Which of 10 crystals of three elements has a shear modulus of 76.24 GPa, within 3.00 GPa? We calculate the shear modulus with PET-OMat-S in UPET 0.3.1, one candidate at a time. The table below lists the volume per atom for each candidate, taken from earlier calculations.

```
candidate,volume per atom (Å³)
MnCoNi6 (P4/mmm),11.1
MnNi3Pt4 (P4mm),13.7
FeCo4Ni3 (P-4m2),10.9
La2Co2I (P-6m2),25.7
Mg2SnO4 (Imma),12.0
Ti3Al2Cu (P2/m),15.5
Mg6Te5S (Cm),32.3
TaVC2 (P3m1),12.6
Al2NiRu (P4/mmm),12.9
Mg3Pt3As4 (P-43m),21.6
```

Among crystals of three elements, earlier results show the shear modulus mostly falling as the volume per atom rises: a larger volume per atom usually means a lower shear modulus. This guides the search.

The first candidate is La2Co2I, and its shear modulus comes out as 24.77 GPa. The result is below the target. We therefore pick a crystal with a smaller volume per atom, MnNi3Pt4 (13.7 Å³), and get 75.56 GPa. The result is within the tolerance, and this crystal is the one the search was after.